Goal: find the strain along [110] under uniaxial stress at which the bulk modulus of SiC (zinc blende) reaches 233.57 GPa, within 1.00 GPa. Calculated with PBEsol in Quantum ESPRESSO. The available settings are -2.4, -1.6, -0.8 and 0 %. Nothing in between can be run.

Started at -1.6 %. Result: 231.64 GPa. Under the target. A second setting is needed, -2.4 %. Result is 236.55 GPa. -2.4 % and -1.6 % are neighbours, and the target of 233.57 GPa falls between their results. Neither is close enough. The search ends without a match. Best is -1.6 %, at 231.64 GPa. Linear interpolation gives about -1.91 % for the target.